We look for a crystal among 14 crystals of three elements with a band gap of 3.15 eV. A deviation of up to 0.20 eV is accepted. Each candidate is calculated separately with Quantum ESPRESSO at the PBEsol+U level. The crystal structures were relaxed beforehand with r2SCAN.

The mean atomic mass is already known for every candidate. It is listed below.

```
candidate,structure,mean atomic mass (u)
Hg5Se2S3,R3m,125.7
Hg5SeS4,I-4m2,121.0
MnWO4,P2/c,50.5
TiGe2O6,C222,32.1
Na2CuF4,P2_1/c,26.5
ZrTiO4,Pmmm,33.8
Ti2GeO6,C222,29.4
BaCu2Se2,I4/mmm,84.5
MgHg2Te3,P3m1,134.7
TaCu3Se4,P-43m,85.9
MgTiO3,P4mm,24.0
MgZnSe2,R-3m,61.9
ZnGeO3,R-3,37.2
HfTiO4,Pmmm,48.4
```

Among crystals of three elements, a higher mean atomic mass mostly goes with a smaller band gap. This comes from earlier results. It helps us pick the next candidate.

Candidate 1 is ZrTiO4. It gives 2.20 eV. The value falls short. MgTiO3 has a lower mean atomic mass, namely 24.0 u. We calculate it and get 3.21 eV. This crystal meets the target of 3.15 eV within the tolerance. We stop here, after two runs.